**Looking for a crystal with a chosen mean nearest-neighbour distance among crystals that contain magnesium**

My aim was to find a crystal among 12 crystals that contain magnesium with a mean nearest-neighbour distance of 2.77 Å, allowing a deviation of 0.04 Å. Each candidate was calculated separately with PBE in Quantum ESPRESSO. I started from the known mean atomic mass of the candidates, listed below.

```
candidate,mean atomic mass (u)
MgCuPBr (Pmm2),49.68
Mg2Cd (antifluorite),53.67
MgZnHgTe3 (P3m1),112.18
Mg4ZrN4 (P-43m),27.16
Mg2SiSnN4 (I-4),31.43
MgZnSi2O6 (Cm),24.18
Mg3SnPb2Se6 (C2/m),89.99
MgZnCd2Se2S2 (Fmm2),67.07
MgCoO2 (P3m1),28.81
Mg2NiAu (P4/mmm),76.07
KMgAs (P4/nmm),46.11
MgHfO3 (cubic perovskite),50.16
```

My choice was guided by a trend in earlier results for crystals that contain magnesium: those with a higher mean atomic mass mostly also have a larger mean nearest-neighbour distance.

My first calculation was for Mg3SnPb2Se6, with a result of 2.86 Å.

To bring the result down, I went to Mg2NiAu, which has a lower mean atomic mass (76.07 u). Its result was 2.77 Å.

This crystal is the one I was looking for, so the search ended there.